Using SevenNet-0 in SevenNet 0.13.0, we vary the pressure for TiN (rock salt) until its density comes to 5.421 g/cm³, within 0.004 g/cm³. We can run the calculations at 0, 1.5, 3 and 4.5 GPa, and at no other settings.

The search begins with a run at 0 GPa, which gives 5.342 g/cm³.

The value so far is too low. Since pressure raises the density, the next run uses 3 GPa, which gives 5.396 g/cm³.

A straight line through the two latest results hits the target at about 4.4 GPa. The closest setting is 4.5 GPa, with a result of 5.423 g/cm³.

This result is close enough to 5.421 g/cm³, so we stop here.